Problem: which of 10 crystals that contain phosphorus has a band gap of 1.018 eV within 0.060 eV? The band gap is calculated one candidate at a time with PBE+D3 in CP2K. The atomic positions and cell shapes come from an earlier relaxation with PBEsol.

Values of mean atomic mass, already known for all candidates, are as follows.

```
candidate         mean atomic mass (u)
Al5As2P3 (I-4m2)                  37.8
AlGa3PN3 (P3m1)                   38.6
AlInAsP (P3m1)                    61.9
In5As2P3 (I-4m2)                  81.7
Al2AsP (R3m)                      40.0
Al2In2AsP3 (Pm)                   56.4
Al3As2P (Imm2)                    43.6
CaCd2P2 (P-3m1)                   65.4
In5SbAs3P (R3m)                   95.2
In4SbAs2P (Pmm2)                  95.2
```

For crystals that contain phosphorus, earlier results indicate that the band gap is mostly smaller where the mean atomic mass is higher. The search uses this as a guide.

1. Starting with Al3As2P, the calculated band gap is 1.451 eV.
2. The value is above the target, which calls for a higher mean atomic mass. Al2In2AsP3, at 56.4 u, gives 1.056 eV.

With this result the crystal matches the target of 1.018 eV within the tolerance, and the search stops.